Calculations with PBEsol in SIESTA were used to find the strain along [0001] under uniaxial stress that brings the volume per atom of ScCuS2 (P3m1) to 17.53 Å³ within 0.01 Å³. Calculations are available only at -2.4, -1.6, -0.8 and 0 %.

A first run was made at 0 %. It gives 17.67 Å³. The result is too high. The side of the next step is fixed by the fact that stretching a crystal usually gives it more volume, and the run at -0.8 % gave 17.61 Å³. The last two results, connected by a straight line, meet the target at about -1.87 %. At -1.6 %, the closest available setting, the result is 17.55 Å³. Moving on in the same direction to -2.4 % gives 17.49 Å³. The target of 17.53 Å³ lies between the results for the neighbouring settings -2.4 % and -1.6 %, but neither is within the tolerance. The closest is -1.6 %, with 17.55 Å³. Linear interpolation between the two results reaches the target at about -1.87 %.